For 13 crystals that contain boron, the band gap is computed one by one with PBE using Quantum ESPRESSO, until a value of 0.59 eV within 0.10 eV is found. All crystal structures had first been relaxed with PBEsol before the values were calculated.

The candidates are listed below together with their known mean atomic mass.

\begin{tabular}{lrr}
\hline
candidate & structure & mean atomic mass (u) \\
\hline
AlB3N4 & P3m1 & 14 \\
MnB & Pnma & 33 \\
AlBAsN & R3m & 32 \\
AlGa2BP3N & Pm & 36 \\
Al2InB3N6 & Cm & 24 \\
GaB3As2N2 & R3m & 35 \\
Al2GaBN4 & Pm & 24 \\
B2SbAs & P3m1 & 55 \\
Al3BN4 & P-43m & 18 \\
Li4BN2Cl & P4/mmm & 13 \\
Ti2TaNbB8 & Pmmm & 38 \\
NaAgB2H8 & P3m1 & 13 \\
Al5B2P7 & Imm2 & 27 \\
\hline
\end{tabular}

Earlier results for crystals that contain boron show that a higher mean atomic mass mostly goes with a smaller band gap. This is used to guide the choice of candidates. The search is begun with Al2GaBN4, for which 3.72 eV is obtained. Since the result is too high, a higher mean atomic mass is required. The candidate B2SbAs (55 u) gives 0.61 eV. The search is ended here, since this crystal is the one sought. It was found after two runs.